On the share of Te replaced by Se required for a given mean nearest-neighbour distance of AlAgTe2 (I-42d)

At what share of Te replaced by Se does the mean nearest-neighbour distance of AlAgTe2 (I-42d) reach 2.4657 Å, to within 0.0100 Å? This question is addressed here by calculations with r2SCAN in the unnamed code. The set of settings at which calculations were possible is limited to 0, 50, 75 and 100 %.

The first calculation, at 75 %, gives 2.4935 Å. The result exceeds the target, but one run alone does not show which way to move. A second run at 100 % gives 2.4639 Å. The target is thus reached within the tolerance, and the search ends here. The runs, when interpolated, suggest that the value would equal 2.4657 Å exactly at about 98.5 %.